This section searches 15 crystals of space group Cm that contain tellurium for a crystal with a maximum zone-centre phonon frequency without LO shift of 204 cm⁻¹, to within 9 cm⁻¹. Each candidate in turn is calculated in LAMMPS 22 Jul 2025 with Stillinger-Weber.

Values of the bulk modulus, known from earlier calculations, are available for all candidates and are gathered below.

| candidate | bulk modulus (GPa) |
|---|---|
| Zn4TeSeS2 | 84.7 |
| Zn2Cd3TeSe4 | 57.9 |
| Zn5Cd5Te8S2 | 52.5 |
| Zn2Cd2TeSe3 | 60.2 |
| Zn3CdHgTe5 | 48.3 |
| Hg6TeSe2S3 | 56.9 |
| Cd4TeSe2S | 51.8 |
| CdHg2Te3 | 42.4 |
| Cd5HgTe5S | 45.1 |
| Zn2CdTe3 | 52.4 |
| ZnCd6Te6Se | 45.5 |
| Zn10TeSe8S | 71.0 |
| Zn3TeSeS | 81.8 |
| Cd4HgTe5 | 42.6 |
| Hg4TeS3 | 60.3 |

In the search that follows, one guide is the trend seen earlier for crystals of space group Cm that contain tellurium: where the bulk modulus is higher, the maximum zone-centre phonon frequency without LO shift is mostly higher as well.

A first calculation, for Cd5HgTe5S, yields a maximum zone-centre phonon frequency without LO shift of 340 cm⁻¹. This is too high, so a crystal with a lower bulk modulus comes next: CdHg2Te3, with 42.4 GPa. It gives 193 cm⁻¹. According to a straight line through the two most recent results, the target corresponds to a bulk modulus of about 42.6 GPa. Of the crystals not yet calculated, Cd4HgTe5, with 42.6 GPa, lies nearest, and it gives 201 cm⁻¹. This crystal is the one sought, and the search ends after three runs.